The aim of this series is to determine at which strain along [001] under uniaxial stress the volume per atom of ZrHf3O8 (Amm2) reaches 11.50 Å³, within 0.01 Å³. Calculations with MACE-MPA-0 in MACE 0.3.16 are used to answer this. Runs are possible at 0, +1, +2 and +3 % and at no other settings.

The initial run was made at 0 % and produced 11.40 Å³.

The value obtained so far is too low. Since stretching a crystal usually gives it more volume, the next run was made at +2 %, which gives 11.59 Å³.

On a straight-line estimate through the last two results, the target lies at about +1.1 %. The next run was therefore made at +1 %, the nearest possible setting, and gave 11.50 Å³.

The tolerance is met, and the search is accordingly closed.